The aim was to find the biaxial strain in the (010) plane at which Sc3AlN4 (Pm) attained a minimum direct gap of 1.898 eV within 0.010 eV. Calculations were performed with SCAN in VASP. The geometries were taken from an earlier relaxation with PBE. Only the settings -3, -2, -1 and 0 % were available for the calculations.

The search began at 0 %, which gave 2.055 eV. With the first result too high at an end of the available range, all remaining candidates lay on a single side. -1 % was tried next and gave 1.985 eV. Drawing a straight line through the last two points gave an estimate of about -2.2 %. The nearest available setting was -2 %, which gave 1.905 eV. With this value within the tolerance, the search ended.